At which strain along [1-100] under uniaxial stress does the volume per atom of WMoC (P3m1) reach 12.12 Å³, within 0.01 Å³? I answer this with PBEsol calculations in SIESTA 5.4.2. For this exercise, runs are possible at -4.5, -3, -1.5 and 0 % only.

At 0 %, the first result is 12.38 Å³.

With the value too high, I look at what we know: stretching a crystal usually gives it more volume. This points me to -3 %, and that run gives 12.20 Å³.

Drawing a straight line through the last two results, I expect the target near -4.3 %. I run the closest available setting, -4.5 %, and get 12.12 Å³.

This meets the target of 12.12 Å³ within the tolerance, and the search stops.